# Search over share of Se replaced by S for a target density of Sc2TeSe2 (R3m)

Using the unnamed code with r2SCAN+rVV10, I looked for the share of Se replaced by S at which the density of Sc2TeSe2 (R3m) came to 4.0 g/cm³, allowing a deviation of 0.1 g/cm³. Only the settings 0, 25, 50, 75 and 100 % were available for runs, so I could not check anything in between.

The first run, at 75 %, gave 4.2 g/cm³. Too high, and one point was not enough to know the direction. A second run at 50 % gave 4.4 g/cm³. A linear estimate from the previous two points gave about 100 %. I ran the nearest available setting, 100 %, which gave 4.0 g/cm³. Since that was close enough to 4.0 g/cm³, no further runs were needed.